The 17 candidates are crystals that contain magnesium, and the aim is a maximum zone-centre phonon frequency without LO shift of 672.3 cm⁻¹ within 20.0 cm⁻¹. Calculations use PET-OMAD-S in UPET 0.3.1, one candidate per run. Known mean nearest-neighbour distance of the candidates, from previous calculations:

```
candidate     structure  mean nearest-neighbour distance (Å)
MgZnAg6          P4/mmm                                 2.83
LiMgAgSn          F-43m                                 2.87
Mg2Cd2P2BrCl         C2                                 2.46
MgZnAg2         Heusler                                 2.76
Mg3Zn3Se5S         P3m1                                 2.46
MgH2             rutile                                 1.93
MgCdF4             Cmmm                                 2.04
Mg2Sn          P6_3/mmc                                 2.96
MgScSe2I          I-4m2                                 2.65
MgSn2SeS2        I4/mmm                                 2.70
Mg2HgS3            P3m1                                 2.46
Mg2Zn3Te3Se2        R3m                                 2.59
MgGa2P2        P6_3/mmc                                 2.46
Mg3HgS4           P-4m2                                 2.46
MgZnO2             Cmmm                                 1.95
MgCu2SeS2          P3m1                                 2.30
MgZnGe2O6            R3                                 1.90
```

The choice was guided by earlier results for crystals that contain magnesium: where the mean nearest-neighbour distance is larger, the maximum zone-centre phonon frequency without LO shift is mostly lower.

A first calculation, for MgZnO2, gives 584.1 cm⁻¹. The result is too low, so a crystal with a smaller mean nearest-neighbour distance is taken next: MgZnGe2O6, with 1.90 Å. It gives 678.0 cm⁻¹. This crystal matches the target, so the search is stopped. Total: two runs.